At what isotropic strain does Na (bcc) reach a volume per atom of 36.06 Å³, to within 0.20 Å³? Calculations with PBE in the unnamed plane-wave code can settle this. You can't pick an arbitrary value here. Runs are possible only at -3, -2.5, -2, -1.5, -1, 0, +0.5, +1, +1.5, +2, +2.5 and +3 %.

The run at 0 % is the starting point, and it yields 37.02 Å³.

The value so far is too high. Since a stretched lattice has more volume per atom, the next setting to try is -1 %, and that gives 35.92 Å³.

The result is within the tolerance around the target, which ends the search after two runs.

For exactly 36.06 Å³, interpolation between the runs gives about -0.873 %.